Among 11 crystals of space group P-62m, which one has a shear modulus of 140.6 GPa, within 5.0 GPa? We calculate the shear modulus one candidate at a time with PET-OMat-S in UPET. The earlier calculations give us the volume per atom of every candidate, as the table shows:

| candidate | volume per atom (Å³) |
|---|---|
| PdRuSi | 14.2 |
| Hf3As2S3 | 20.7 |
| Ti3Nb3SiGe2 | 16.4 |
| HfTiTe2 | 22.6 |
| Cs3NbAl2Si3 | 34.3 |
| Ta3Nb2WC6 | 11.5 |
| Lu3Sc5S | 24.1 |
| V3As2Se3 | 17.8 |
| TiTaNbN3 | 11.2 |
| VNiSi | 12.3 |
| Ti3Co3Si2Ge | 13.3 |

Among earlier results for crystals of space group P-62m, those with a larger volume per atom mostly have a lower shear modulus, so that is what guides the choice here. Our first pick is Cs3NbAl2Si3. It comes out at 14.3 GPa. The value is too low. The next choice is therefore PdRuSi, which has a smaller volume per atom of 14.2 Å³, and its result is 52.8 GPa. Since that is too low, TiTaNbN3, with a smaller volume per atom of 11.2 Å³, is next. Result: 156.4 GPa. Following a straight line through the last two results lands at a volume per atom near 11.7 Å³. Ta3Nb2WC6, at 11.5 Å³, is the nearest remaining match, and it gives 137.5 GPa. With that result, close to 140.6 GPa, this crystal is the one the search was looking for.